### Tuning the mean nearest-neighbour distance of MnMoGe2 (P2_1) through the biaxial strain in the (001) plane

The question here is which biaxial strain in the (001) plane brings the mean nearest-neighbour distance of MnMoGe2 (P2_1) to 2.506 Å within 0.002 Å. It is answered with PBE calculations in VASP. The choice is limited to -2, -1, 0, +1 and +2 %, because runs were possible only at these settings.

The first run, at 0 %, gives 2.495 Å.

Up to this point the value was too low. It is known that stretching a crystal usually moves its atoms apart, so the search moved to +2 % and obtained 2.515 Å.

A linear estimate based on the last two runs points to about +1.1 %. We therefore run at +1 %, the closest available setting, and obtain 2.505 Å.

This meets the target within the tolerance, which ended the search.

For reference, the runs above are listed in the table below in the order they were performed.

```
strain (%),mean nearest-neighbour distance (Å)
0,2.495
2,2.515
1,2.505
```